At which biaxial strain in the (11-20) plane does the minimum direct gap of V2MnCoAs2 (R3m) come to 0.476 eV, within 0.009 eV? Calculations with MS2, run in VASP, are used to find out. Structural relaxation was carried out separately, with PBE, before these values were calculated. Calculations are available only at -4.5, -3, -1.5 and 0 %.

A first run at 0 % yields 0.585 eV. With the first result too high at an end of the range, only one side of the settings was left to try. Setting −1.5 % came next and yielded 0.538 eV. A straight line through the last two runs reaches the target at about −3.5 %. The nearest available setting is −3 %, which gives 0.477 eV. The result is within the tolerance, and no further runs are needed.